Which of the 10 crystals of space group P4mm reaches a lattice parameter a of 3.46 Å, within 0.04 Å? We answer this by calculating candidates one at a time with r2SCAN+D3(BJ) in GPAW. Below is the mean atomic mass of each candidate, which is available before any of the new calculations.

| candidate | mean atomic mass (u) |
|---|---|
| MgSnO2 | 43.75 |
| MgTiSe3 | 61.82 |
| Na2Ag2TeSe | 78.05 |
| K2Ag2TeSe | 83.42 |
| ZnSnO2 | 54.02 |
| MgTiS3 | 33.67 |
| MgHfO3 | 50.16 |
| MgTiO3 | 24.03 |
| CdSnO2 | 65.78 |
| MgGeO3 | 28.99 |

For crystals of space group P4mm, previous results suggest that the mean atomic mass and the lattice parameter a tend to rise together: a higher mean atomic mass mostly means a larger lattice parameter a. The search makes use of this. For the first candidate, MgHfO3, the result is 3.97 Å. Too high. We therefore moved to a lower mean atomic mass and took MgGeO3, with 28.99 u. It yields 3.47 Å. The result lies close enough to 3.46 Å, which makes this crystal the one we wanted. The search ended after two runs.